## CaHfN2 (R-3m): solving for the share of Hf replaced by Zr at a wanted volume per atom

Target: volume per atom of CaHfN2 (R-3m) equal to 13.010 Å³ within 0.020 Å³, varying share of Hf replaced by Zr. Method PET-MAD-S 1.6, code UPET. Only 0, 33.3, 66.7 and 100 % can be run, and nothing in between.

I began at 0 % and got 12.895 Å³.

Too low at the extreme setting means the remaining settings are all on one side. The next run uses 66.7 % and returns 13.125 Å³.

From a linear estimate the target lies at about 33 %, so next is 33.3 %, the closest available. It gives 13.008 Å³.

This meets the target within the tolerance. Total: three runs.